For MnFe2CoB2 (Cm), which biaxial strain in the (001) plane brings the mean nearest-neighbour distance to 2.0948 Å, within 0.0008 Å? Each trial is a SevenNet-0 calculation in SevenNet 0.13.0. The available settings are -1.6, -0.8, 0, +0.8 and +1.6 %. There are no runs at any other setting.

At 0 %, the result is 2.0882 Å. We know that stretching a crystal usually moves its atoms apart. With the current value too low, that points to +1.6 %, and the run there gives 2.0944 Å. That is within the tolerance, so the search stops here.